### Finding the strain along [1-100] under uniaxial stress that gives ScGaInN3 (P3m1) the volume per atom we want

Our task is to find the strain along [1-100] under uniaxial stress at which ScGaInN3 (P3m1) has a volume per atom of 14.247 Å³, within 0.007 Å³. We shall do this by running PBE calculations in ABINIT. Only the following settings are available for the runs: 0, +0.75, +1.5 and +2.25 %.

Starting at 0 %, we obtain 14.161 Å³. So far the value is too low. Since stretching a crystal usually gives it more volume, the next setting to try is +0.75 %, which gives 14.203 Å³. Using a linear estimate based on the last two runs, the target should lie at about +1.54 %. We try +1.5 %, the nearest available setting, which gives 14.247 Å³. That is close enough to the target of 14.247 Å³, and we can stop.

Here, in order, is the full list of runs that we have just worked through.

| strain (%) | volume per atom (Å³) |
|---|---|
| 0 | 14.161 |
| 0.75 | 14.203 |
| 1.5 | 14.247 |